# Tuning the ionisation energy of Ta2O5 (C2/c): a search over thickness of a film with (001) faces

The ionisation energy of Ta2O5 (C2/c) is calculated at several values of thickness of a film with (001) faces with HSEsol in VASP, until it reaches 9.523 eV to within 0.010 eV. Structural relaxation was carried out separately, with r2SCAN, before these values were calculated. Runs can be carried out at 5.4, 8.1, 10.7 and 13.4 Å, and nowhere in between.

At 5.4 Å, the first calculation gives 8.616 eV. With the first result too low at an end of the range, only one side of the settings was left to try. Setting 10.7 Å came next and yielded 9.526 eV. With 9.526 eV at 10.7 Å, the target of 9.523 eV is reached. In total, two runs were made.